Calculations with PBE, run in VASP, are used here to find which of 10 crystals that contain caesium has a formation energy of −1.86 eV/atom, within a tolerance of 0.04 eV/atom, testing one candidate at a time.

We already know the mean atomic mass of all candidates. The table lists it.

```
candidate      structure  mean atomic mass (u)
Cs3ICl2            P-6m2                 99.42
Cs2Y2Cd2Te5Se       Amm2                115.45
Cs4NaLi3Si2O8         P1                 42.20
CsLiPb2Cl6        P4/mmm                 76.70
CsTlI2            P4/mmm                147.77
CsRbAu6S4             Cm                127.37
CsScHf2O6         P4/mmm                 63.08
CsSrBr3             Pnma                 92.05
CsRb5Br2O2        I4/mmm                 75.21
CsNaCl2             R-3m                 56.70
```

The choice of candidates is guided by what earlier results show for crystals that contain caesium: a higher mean atomic mass usually comes with a higher formation energy.

The first candidate is CsTlI2, whose formation energy comes out at −1.16 eV/atom.

Too high, so we move to a lower mean atomic mass. The choice is Cs2Y2Cd2Te5Se, whose mean atomic mass is 115.45 u, and its result is −1.15 eV/atom.

Contrary to what the mean atomic mass suggested, Cs2Y2Cd2Te5Se takes the result further from the target. The rule of thumb has its limits, and we carry on. To bring the value down toward the target, we take CsLiPb2Cl6, with a lower mean atomic mass of 76.70 u. Its result is −1.32 eV/atom.

The last result lies above the target, which calls for a lower mean atomic mass. The candidate CsNaCl2, at 56.70 u, yields −1.85 eV/atom.

The value now falls within the accepted range around the target, so this is the crystal the search was after.